### Biaxial strain in the (0001) plane and the volume per atom of GaBAsP (P3m1)

For GaBAsP (P3m1), the question was at which biaxial strain in the (0001) plane its volume per atom would equal 16.587 Å³, within 0.030 Å³. It was answered with PET-MAD-S 1.6 calculations run in UPET 0.3.1. No runs were possible at settings other than -2.4, -1.6, -0.8 and 0 %.

The first run, at 0 %, gave 16.791 Å³. At this point the result was too high. It is known that stretching a crystal usually gives it more volume, so the search moved to −1.6 %. This gave 16.387 Å³.

From the last two runs, a linear estimate placed the target near −0.81 %. The closest setting that could be used was −0.8 %, where the value was 16.600 Å³. That value was close enough to 16.587 Å³, and the search stopped there, having taken three runs.